Picking a crystal by its formation energy: a look at crystals that contain molybdenum

Among 9 crystals that contain molybdenum, we calculate the formation energy of one candidate at a time with PBE in SIESTA 5.4.2, looking for one within 0.090 eV/atom of -2.205 eV/atom.

To guide the search, the mean atomic mass of each candidate is listed below:

```
candidate  structure  mean atomic mass (u)
ZrNbMo2         P2/m                    94
RbYMo2O6      P4/mmm                    46
IrMo3           Pmm2                   120
TiRu2Mo       P4/mmm                    86
Sr2ZnMoO6       I4/m                    43
NbCr2MoN2       P4mm                    53
TaCo5IrMo       Amm2                    95
VMoSe5          I4mm                    77
Ta2V3Mo3        Pmm2                   100
```

For crystals that contain molybdenum, earlier results show that mean atomic mass and formation energy tend to rise together: a higher mean atomic mass mostly means a higher formation energy. We use this to pick the next candidate.

The first candidate is IrMo3, with a formation energy of 0.047 eV/atom.

The result is above the target, so we turn to a crystal with a lower mean atomic mass, namely NbCr2MoN2 (53 u), which gives -0.633 eV/atom.

That is too high, so the next pick has a lower mean atomic mass: Sr2ZnMoO6, at 43 u. It gives -2.468 eV/atom.

Drawing a straight line through the last two points suggests a mean atomic mass of roughly 44 u. The nearest remaining candidate is RbYMo2O6 (46 u), which gives -2.251 eV/atom.

That settles it: this crystal is the one we were after.